We search 10 crystals that contain lanthanum for one with an electronic permittivity of 4.48, within 0.10, and calculate the electronic permittivity with PBE in VASP for one candidate at a time. Earlier calculations provide the band gap of each candidate, listed below.

```
candidate	structure	band gap (eV)
LaBr3	P6_3/m	3.023
NaLaTi2O6	P4/mmm	1.935
Cs2LiLaI6	Fm-3m	3.014
LaY2ScO6	R3	4.310
LaLuAl2O6	R3	5.092
LaScB2O6	R-3	4.560
La2TiPbO6	R-3	2.197
La2AlGaO6	R-3	4.350
LaNbSi2O8	I-4m2	2.296
KLaHfTiO6	F-43m	2.352
```

Among crystals that contain lanthanum, a larger band gap mostly goes with a lower electronic permittivity, according to earlier results. The search uses this to pick candidates.

We start with LaNbSi2O8, which gives 4.62. To bring the value down, we take KLaHfTiO6, a crystal with a larger band gap of 2.352 eV. The result is 5.60. This time the rule of thumb fails: KLaHfTiO6 moves the result away from the target. We keep in mind that band gap is not all that counts and go on. We are above the target and move to a larger band gap: LaY2ScO6, at 4.310 eV, yields 4.43. This is the crystal in question, and the search ends after three runs.